Question: at which shear strain between [1-100] and [0001] does the mean nearest-neighbour distance of TaNbN2 (P-6m2) reach 2.1706 Å, within 0.0030 Å? We answer this with PBE+rVV10L calculations in VASP 6.6.1. Runs can be done at 0, +1.8, +3.6 and +5.4 % and nowhere else. Any answer has to come from one of these settings.

Run 1 is at 0 % and gives 2.2099 Å. The opening run used one end of the settings. Its value is above what we want. Only the settings on one side can help now. With +3.6 %, the result is 2.1775 Å.

The last step went the right way but not far enough. The next run is further on, at +5.4 %. It gives 2.1622 Å. None of the available settings hits the target of 2.1706 Å. It sits between the results for the adjacent settings +3.6 % and +5.4 %. Both are outside the tolerance. Of the two, +3.6 % is closer, with 2.1775 Å. Linear interpolation reaches the target at about +4.4 %.